Finding the share of Al replaced by In that gives Al4GaSb5 (Imm2) a target Debye temperature

This search looks for the share of Al replaced by In that brings the Debye temperature of Al4GaSb5 (Imm2) to 193.6 K within 3.0 K, using UPET with PET-OMAD-S. The set of settings that can be run is fixed to 25, 50, 75 and 100 %.

Our first setting is 50 %, which gives 224.4 K. That is too high, and one run does not tell us which way to go, so we try 75 % next. It gives 213.8 K. The direction is right and the step was too short. Going on to 100 %, we get 195.7 K. This is within the tolerance of the target, so the search stops here.